## Finding the pressure that gives B2PN (P-6m2) the wanted volume per atom

Goal: find the pressure at which B2PN (P-6m2) has a volume per atom of 11.603 Å³, give or take 0.070 Å³. Method: PBE+D3(BJ) in ABINIT. The runs are limited to the following settings: 0, 1.5, 3, 4.5 and 6 GPa.

Run 1 at 0 GPa comes out at 12.124 Å³.

The value so far is too high. Since pressure lowers the volume per atom, the next run goes to 3 GPa, which gives 11.222 Å³.

A linear estimate gives about 1.7 GPa. The closest available setting is 1.5 GPa, with 11.589 Å³.

Close enough to the target of 11.603 Å³. Done after three runs.